## Strain along [001] under uniaxial stress as a control parameter for the volume per atom of Mg2Si (antifluorite)

At which strain along [001] under uniaxial stress does the volume per atom of Mg2Si (antifluorite) come to 21.09 Å³, within 0.04 Å³? This is determined from PBEsol calculations carried out in VASP 6.6.1. Calculations can be carried out only at -3, -1.5, 0, +1.5 and +3 %.

The search begins at +3 %, where the value is 21.51 Å³.

The current value is too high. It is known that stretching a crystal usually gives it more volume. The search therefore moves to 0 %, which yields 21.08 Å³. The target, 21.09 Å³, is thus reached within the tolerance after two runs.